The mean nearest-neighbour distance of crystals that contain sulfur and the choice of a crystal

Among 11 crystals that contain sulfur, we look for one whose mean nearest-neighbour distance is 2.859 Å, to within 0.020 Å. Each candidate is calculated in turn with rev-vdW-DF2, using CP2K. For every candidate the mean atomic mass is already known, and the table below lists it.

| candidate | mean atomic mass (u) |
|---|---|
| WMoTeS3 (P3m1) | 84 |
| AlGaCu2S4 (I-4) | 44 |
| CuCSN (R3m) | 30 |
| Mo3SnS8 (Imm2) | 55 |
| Tl2SeS (Ima2) | 130 |
| Pt4Se7S (P3m1) | 114 |
| PbSnS2 (P4/mmm) | 98 |
| LiGaS2 (I-42d) | 35 |
| NbWSe2S2 (P3m1) | 83 |
| TaWS4 (P-3m1) | 82 |
| Ge4Se7S (P3m1) | 73 |

Among crystals that contain sulfur, a higher mean atomic mass has mostly gone together with a larger mean nearest-neighbour distance in earlier results, and the search makes use of this.

The first candidate is TaWS4, whose mean nearest-neighbour distance comes out as 2.446 Å.

Since the value is too low, the next candidate is Pt4Se7S, with a higher mean atomic mass of 114 u. Its result is 2.529 Å.

The value falls short, so we pick Tl2SeS, whose mean atomic mass is higher at 130 u. It yields 2.850 Å.

Its result lies within the tolerance of the target, so this is the crystal sought, found after three runs.